Task: find which of 15 crystals that contain manganese has a degree of spin polarisation near the Fermi level of 68.39 %, within 4.00 %. The degree of spin polarisation near the Fermi level is calculated for one candidate at a time with vdW-DF2 in SIESTA. The structures were relaxed beforehand with PBEsol.

The mean atomic mass of each candidate is already known:

```
candidate            mean atomic mass (u)
MnNi (CsCl type)                       57
MnAuSb (P4/nmm)                       125
Ti2MnCrO6 (R3)                         30
Mn3SnC (Pm-3m)                         59
MnFe2Co5Pt2 (P4mm)                     85
MnSb (NiAs type)                       88
MnCoNiPt (Pmmm)                        92
MnNiPdPt (Pmmm)                       104
Ti2MnFeO6 (R3)                         30
MnCo2Si (Heusler)                      50
Mn3Ga (Pm-3n)                          59
MnPt7 (Cmmm)                          178
Mn2CoPd (P4/mmm)                       69
MnFe2NiPt2 (P4/mmm)                   103
MnFe2Ni5Pt2 (P4mm)                     85
```

Among crystals that contain manganese, earlier results show that a higher mean atomic mass mostly goes with a lower degree of spin polarisation near the Fermi level. This guides the choice of candidates.

Mn3Ga comes first and gives 38.27 %. This is too low, so the next candidate has a lower mean atomic mass: Ti2MnCrO6, with 30 u. It gives 99.33 %. A straight line through the last two results puts the target at a mean atomic mass of about 45 u. Of the remaining candidates, MnCo2Si comes nearest (50 u) and gives 99.88 %. The result for MnCo2Si moved away from the target, against the rule of thumb, so mean atomic mass is not all that counts. The search continues. Next, with a higher mean atomic mass: MnNi (57 u), giving 69.81 %. This crystal is the match, found after four runs.